The aim is to find, among 11 crystals of four elements, one with a formation energy of -2.04 eV/atom, to within 0.10 eV/atom. Candidates are calculated one after another with PBEsol, using Quantum ESPRESSO 7.5.

The table below gives the known mean atomic mass of each candidate.

| candidate | structure | mean atomic mass (u) |
|---|---|---|
| In5BiSb3P | R3m | 117.9 |
| Ga2In2Sb3As | Pmm2 | 101.2 |
| TaAlRhRu | P4mm | 103.0 |
| ZrTiNb4Si12 | P2 | 47.1 |
| Zr2VMn4W | R-3m | 79.6 |
| Ba2TiSnO6 | Fm-3m | 53.7 |
| ZrHfTi2O8 | Pm | 41.1 |
| Sc2V2CuPt | P4/mmm | 75.1 |
| RuOs3GeSn3 | P1 | 137.6 |
| BaSrPdO3 | Imm2 | 63.2 |
| CrMo2SiN4 | P-6m2 | 41.0 |

Earlier results for crystals of four elements show that those with a higher mean atomic mass mostly have a higher formation energy. This guides the choice of the next candidate.

For TaAlRhRu, the first candidate, the result is -0.66 eV/atom.

The result is too high. We move to a crystal with a lower mean atomic mass, BaSrPdO3 (63.2 u), which gives -2.07 eV/atom.

This crystal is the one that was looked for, so the search stops here.